This search varies the biaxial strain in the (0001) plane for TiMoS4 (P-6m2) until its volume per atom comes within 0.07 Å³ of 17.30 Å³. Each run uses PBE+D3(BJ) in GPAW. Runs are possible only at -4.5, -3, -1.5 and 0 %.

At -4.5 %, the first result is 16.43 Å³. The value so far is too low. Since stretching a crystal usually gives it more volume, the next run uses -3 %. It gives 16.85 Å³. The last two runs, joined by a straight line, point to about -1.4 %. The next run, at -1.5 %, the nearest available setting, gives 17.29 Å³. That is within the tolerance. The search ends after three runs.